The elastic constant C13 of KHF2 (I4/mcm) is to reach 85.1 GPa, within 4.0 GPa, by a suitable choice of pressure. Calculations with PBEsol in Quantum ESPRESSO find it. Only the settings 0, 4, 8 and 16 GPa can be used for runs.

We begin at 8 GPa and obtain 53.2 GPa.
One run below the target fixes no direction, so a second is made at 4 GPa, giving 35.0 GPa.
The last two runs, joined by a straight line, meet the target at about 15.0 GPa. At 16 GPa, the nearest setting, the result is 87.2 GPa.
This lies within the tolerance, so the search ends after three runs.

The following table summarizes every run described above, in order.

| pressure (GPa) | C13 (GPa) |
|---|---|
| 8 | 53.2 |
| 4 | 35.0 |
| 16 | 87.2 |